Selecting among crystals of two elements a crystal with a chosen elastic constant C33

The task is to find, among 14 crystals of two elements, a crystal whose elastic constant C33 is 210 GPa, allowing a deviation of 8 GPa. We calculate the candidates one after another with SevenNet-0+D3(BJ) in SevenNet 0.13.0. For each candidate, the mean nearest-neighbour distance is known from earlier calculations and is shown below.

```
candidate	structure	mean nearest-neighbour distance (Å)
ZnO	wurtzite	1.989
MgI2	CdI2 type	2.915
Sb2S3	R-3m	2.698
MgCl2	CdI2 type	2.503
InSe	P6_3/mmc	2.664
Sb2Te3	R-3m	3.033
Sn3N4	P6_3/m	2.045
ZnSe	wurtzite	2.454
InS	P6_3/mmc	2.531
CdTe	wurtzite	2.826
CdS	wurtzite	2.542
CdSe	wurtzite	2.654
AlN	wurtzite	1.888
CdBr2	R-3m	2.803
```

To choose among the candidates, we can draw on earlier results for crystals of two elements. In these, crystals with a larger mean nearest-neighbour distance mostly have a lower elastic constant C33.

We begin with InSe. Its elastic constant C33 comes out as 53 GPa. We are below the target, so we look for a smaller mean nearest-neighbour distance. The choice falls on Sn3N4, with 2.045 Å, which gives 214 GPa. This crystal meets the target within the tolerance, which concludes the search.